# Band gap of GaAgTe2 (I-42d) as a function of pressure

The pressure is sought at which the band gap of GaAgTe2 (I-42d) comes to 0.49 eV, within 0.01 eV. The band gap is calculated with MS0 in VASP 6.6.1. Restriction: the setting is limited to 0, 0.5, 1 and 2 GPa.

The first run is at 0 GPa and gives 0.43 eV. Since the first run already sat at an end of the range and came out too low, every remaining candidate lies on one side of it. Next: 1 GPa. Result: 0.49 eV. This is close enough to the target, and the search ends here after two runs.